Search over strain along [001] under uniaxial stress for a target mean nearest-neighbour distance of Ge3SnO8 (P2)

The aim was to find the strain along [001] under uniaxial stress at which the mean nearest-neighbour distance of Ge3SnO8 (P2) reached 1.890 Å, within 0.001 Å. This was determined by calculations with PBEsol in VASP. The calculations were restricted to -2, -1, 0, +1 and +2 %, and no other settings were available.

The initial setting was 0 %, for which 1.886 Å was obtained.

The current value was too low, and because stretching a crystal usually moves its atoms apart, the search turned to the side this implied. At +1 % the result was 1.890 Å. This value satisfied the tolerance set for the target, and the search finished after two runs in total.